Which of these 10 carbon interstitials has a defect formation energy of 3.76 eV, within 0.20 eV? We find out by calculating one candidate after another with PBEsol in VASP. Known maximum shifts of a host atom of the candidates, from earlier calculations:

```
candidate  crystal structure                                                                    defect  max. shift of a host atom (Å)
ScTaB4                  Pmmm                                          C interstitial, cell of 25 atoms                           0.49
TaN                  WC type  C interstitial, −1% biaxial strain in the (0001) plane, cell of 37 atoms                           0.74
NbS                NiAs type                                          C interstitial, cell of 37 atoms                           0.71
TaVN2                  P-6m2                                          C interstitial, cell of 37 atoms                           0.69
TaMoN2                 P-3m1                                          C interstitial, cell of 37 atoms                           0.30
W2C                    P-31m                                          C interstitial, cell of 28 atoms                           0.13
Y                        hcp                                          C interstitial, cell of 37 atoms                           0.08
Re2C                P6_3/mmc                                          C interstitial, cell of 25 atoms                           0.09
Si4GeC                  P3m1                                          C interstitial, cell of 25 atoms                           0.62
CuPd3                 I4/mmm                                          C interstitial, cell of 33 atoms                           0.08
```

The choice is guided by earlier results for carbon interstitials, in which a larger maximum shift of a host atom mostly meant a higher defect formation energy.

1. We start with the C interstitial in Y, which gives -0.53 eV.
2. Below target. Next is the C interstitial in Si4GeC, with a larger maximum shift of a host atom of 0.62 Å. Result: 2.48 eV.
3. Too low, so we go to a larger maximum shift of a host atom: the C interstitial in TaN (0.74 Å), which gives 6.36 eV.
4. A linear estimate puts the required maximum shift of a host atom at about 0.66 Å. Among the remaining crystals the C interstitial in TaVN2, at 0.69 Å, is nearest. Its result is 5.46 eV.

After four runs, the search ends without a match. The rule behind the search, together with the results, puts the maximum shift of a host atom of the wanted crystal between 0.62 Å and 0.69 Å, and no candidate we have not yet tried lies in that interval. The nearest result was for the C interstitial in Si4GeC, with 2.48 eV.